Out of 10 crystals that contain germanium, I want one whose maximum zone-centre phonon frequency without LO shift comes to 431.7 cm⁻¹ within 10.0 cm⁻¹. The calculations use PET-MAD-S 1.6 in UPET, and I do them for one candidate at a time.

The table below lists the mean nearest-neighbour distance of each candidate from earlier calculations.

| candidate | structure | mean nearest-neighbour distance (Å) |
|---|---|---|
| Be2CdGe2 | P4/nmm | 2.452 |
| Ge5Te4S | Cm | 2.716 |
| MgGeAs2 | I-42d | 2.487 |
| Ge2SnN4 | Imma | 1.959 |
| GeSnSb2Te5 | Cm | 2.889 |
| Ge2Pb9C | P3m1 | 2.706 |
| ZrPtGe2 | Pmn2_1 | 2.577 |
| ZrHfSiGe | Pm | 2.620 |
| Ge4Sn7C3 | R3m | 2.382 |
| HfNbGe4 | F222 | 2.673 |

Earlier results for crystals that contain germanium show that those with a larger mean nearest-neighbour distance mostly have a lower maximum zone-centre phonon frequency without LO shift. This relation guides the choice among the candidates.

Starting with ZrPtGe2, I obtain a maximum zone-centre phonon frequency without LO shift of 241.8 cm⁻¹. Since the result is below the target, I picked a crystal with a smaller mean nearest-neighbour distance: Ge4Sn7C3, at 2.382 Å. It gives 590.3 cm⁻¹. A straight line through the last two results puts the target at a mean nearest-neighbour distance of about 2.471 Å. Of the remaining candidates, MgGeAs2 comes nearest (2.487 Å), and it gives 292.1 cm⁻¹. From the last two runs, a straight line reaches the target at a mean nearest-neighbour distance of about 2.438 Å. I took Be2CdGe2 (2.452 Å), the nearest one left, and got 553.9 cm⁻¹. I am closing this search without a match after four runs. To reach 431.7 cm⁻¹, the results and the search rule put the required mean nearest-neighbour distance between 2.452 Å and 2.487 Å, and I have no untried candidate in that interval. The nearest result came from Be2CdGe2, with 553.9 cm⁻¹.